## Looking through crystals that contain indium for a given mean nearest-neighbour distance

The goal is a mean nearest-neighbour distance of 2.68 Å, within 0.04 Å, found among 12 crystals that contain indium. The mean nearest-neighbour distance of each candidate is calculated in turn with PBEsol in VASP.

The mean atomic mass of every candidate is already known and listed below.

```
candidate            mean atomic mass (u)
In2AsN (I-42d)                       79.6
SrInSn (P6_3/mmc)                   107.0
AlGa2In2As5 (I-4m2)                  77.1
In2Se3 (P6_1)                        93.3
AlIn2N3 (Cm)                         49.8
GaInAsP3 (P3m1)                      58.7
InTl (R-3m)                         159.6
Ca2In2O5 (C2/c)                      43.3
LiHf2InO6 (Pmm2)                     57.5
GaIn4As5 (I-4)                       90.4
AlIn5Sb2As4 (Pmm2)                   95.4
Y3AlInN5 (Imm2)                      47.9
```

The choice is guided by earlier results for crystals that contain indium. There, crystals with a higher mean atomic mass mostly had a larger mean nearest-neighbour distance. The search opens with InTl, whose mean nearest-neighbour distance is 3.37 Å. That is above the target. A crystal with a lower mean atomic mass should help, so SrInSn (107.0 u) is next, giving 3.05 Å. The linear estimate is a mean atomic mass of about 46.2 u. Y3AlInN5, whose mean atomic mass is 47.9 u, comes nearest and gives 2.28 Å. Drawing a straight line through the last two results, the target should lie near a mean atomic mass of 78.6 u. The closest remaining candidate is In2AsN (79.6 u), which gave 2.30 Å. Since the result is too low, we turn to AlIn5Sb2As4, which has a higher mean atomic mass (95.4 u). It gives 2.61 Å. The window for the mean atomic mass is 95.4 u to 107.0 u, based on the results so far and the rule guiding the search. Checked against the untried candidates, it comes up empty. The nearest value we found was 2.61 Å, for AlIn5Sb2As4. The search ends without a match.